### Finding the thickness of a film with (110) faces that gives GaAs (zinc blende) a chosen mean nearest-neighbour distance

Calculations with PBEsol in GPAW 26.7.0 are used to find the thickness of a film with (110) faces at which the mean nearest-neighbour distance of GaAs (zinc blende) comes to 2.4481 Å, within 0.0008 Å. Only the settings 4, 8, 12.1 and 16.1 Å are available for runs.

Starting at 4 Å, the calculation gives 2.4099 Å. A result below the target from the first run, made at an extreme setting, leaves only one side of the range to explore. The search therefore moves to 8 Å, where the value is 2.4485 Å. This is close enough to the target to fall within the tolerance, and the search finishes with two runs.